This entry tracks a search over biaxial strain in the (0001) plane for Si5Sn (P3m1). The target is a mean nearest-neighbour distance of 2.3701 Å within 0.0010 Å, and each run uses LDA in CP2K 2026.2. Of all possible settings, only -2.4, -1.2, 0, +1.2 and +2.4 % can be used in a run.

Starting point -1.2 % yields 2.3556 Å. Because stretching a crystal usually moves its atoms apart, a value that is too low means stepping toward +1.2 %. Result: 2.3697 Å. That is within tolerance, so the search stops here.